Hunting for a particular elastic constant C33 among crystals of space group R-3m that contain tellurium

The task is to find, among 12 crystals of space group R-3m that contain tellurium, one with an elastic constant C33 of 71 GPa, give or take 2 GPa. Candidates are calculated one by one with PET-OMAD-S in UPET 0.3.1. Earlier calculations already give the mean nearest-neighbour distance of each candidate, as the table below shows.

| candidate | mean nearest-neighbour distance (Å) |
|---|---|
| CsYTe2 | 3.24 |
| HgPbTe2 | 3.07 |
| CsBiTe2 | 3.30 |
| Zn7Te6Se | 2.78 |
| AgInTe2 | 2.95 |
| ZnPbTe2 | 2.95 |
| LiBiTe2 | 3.02 |
| Mg8Te3Se4S | 2.77 |
| CdPbTe2 | 3.06 |
| KYTe2 | 3.17 |
| AgBiTe2 | 3.00 |
| GeBiTe2 | 3.01 |

Among crystals of space group R-3m that contain tellurium, a larger mean nearest-neighbour distance has usually gone together with a lower elastic constant C33. That pattern steers the search.

First up is Zn7Te6Se: its elastic constant C33 comes out at 87 GPa.

The last result is too high. Going to a larger mean nearest-neighbour distance means AgInTe2, with 2.95 Å, and its result is 70 GPa.

With that result, the search has found its crystal, after two runs.